# Biaxial strain in the (0001) plane as a control on the minimum direct gap of CaMg2Bi2 (P-3m1)

This section traces a search for the biaxial strain in the (0001) plane at which the minimum direct gap of CaMg2Bi2 (P-3m1) equals 0.54 eV, within 0.01 eV, based on PBE+D3(BJ) calculations performed in SIESTA 5.4.2. No settings other than -0.5, 0, +0.5 and +1 % were considered in the runs.

Starting at 0 %, the result is 0.61 eV.
This is too high, and a single run does not show which way to go, so a second run is made at +0.5 %. It gives 0.54 eV.
With the result now inside the tolerance, the search ends. It required two runs in all.